For CsNaS (P4/nmm), the pressure required to bring the minimum direct gap to 2.763 eV, within 0.010 eV, was established by a series of PBEsol calculations with SIESTA. Only the settings 0, 0.5, 1 and 1.5 GPa could be sampled in the calculations.

At 0 GPa, a value of 2.667 eV was obtained. The first run was performed at an end of the range of settings and fell short of the target. The remaining candidates therefore lay on one side only, and the calculation was repeated with 0.5 GPa, giving 2.764 eV. The target of 2.763 eV is thus met within the tolerance, and the search was concluded after two runs. Interpolation between the runs places a value of exactly 2.763 eV at about 0.495 GPa.